**The biaxial strain in the (0001) plane at which GaN (wurtzite) reaches a given minimum direct gap**

The question here is what biaxial strain in the (0001) plane brings the minimum direct gap of GaN (wurtzite) to 3.253 eV, within 0.020 eV. Runs with HSE06@PBE in GPAW are used to find it. Structural relaxation was done beforehand with PBEsol, and the values here were calculated on those structures. The settings covered by the runs are -1.6, -0.8, 0, +0.8 and +1.6 %. No other settings can be checked with this data.

At -1.6 %, the first calculation gives 3.307 eV. The search started at one end of the available settings. That first value is too high, so the remaining candidates all lie on one side, and 0 % comes next. Its result is 3.208 eV. A linear estimate from the last two runs gives about -0.73 %. The next run is therefore at -0.8 %, the nearest available setting, and the result is 3.264 eV. Since this falls within the tolerance, the search is complete.